This search varies the biaxial strain in the (001) plane for SiSn (Pmma) until its volume per atom comes within 0.1 Å³ of 28.3 Å³. Each run uses vdW-DF-C09 in SIESTA. Runs are possible only at 0, +1.2, +2.4 and +3.6 %.

A run at 0 % opens the search with 27.3 Å³.
Because stretching a crystal usually gives it more volume, a value that is too low calls for a step toward +2.4 %. That run yields 27.9 Å³.
A straight line through the last two runs reaches the target near +4.0 %. The nearest available setting is +3.6 %, which gives 28.3 Å³.
That is within the tolerance. The search ends after three runs.